Tuning the lattice parameter a of AlN (zinc blende) by share of Al replaced by In

A series of N12 calculations in VASP was undertaken to establish the share of Al replaced by In at which the lattice parameter a of AlN (zinc blende) lies within 0.030 Å of 4.321 Å. The runs are restricted to 0, 25, 50, 75 and 100 %, and no other settings are available.

The initial run was made at 100 % and produced 4.977 Å. The first run used the setting at one end of the range, and its value came out too high. That leaves only the settings on one side, so 75 % is tried next. It gives 4.806 Å. A straight line through the last two runs reaches the target at about 4 %. The nearest available setting is 0 %, which gave 4.324 Å. This value agrees with the target of 4.321 Å within the tolerance, and the search ends here.